We sought the pressure at which the bulk modulus of TiRu (CsCl type) reaches 246.99 GPa, within 2.00 GPa, using PBEsol calculations in Quantum ESPRESSO 7.5. Runs can be performed at 0, 3, 6 and 9 GPa, and at no other setting.

We started at 0 GPa and obtained 234.64 GPa. Starting at the limit of the range, the first run gave too low a value. The remaining settings all lie on one side of it. Of these, 6 GPa comes next. Its run gives 260.16 GPa. Drawing a straight line through the last two results gives about 2.9 GPa for the target. The closest setting available, 3 GPa, gave 247.64 GPa. This lies within the tolerance of the target value. No further runs are needed.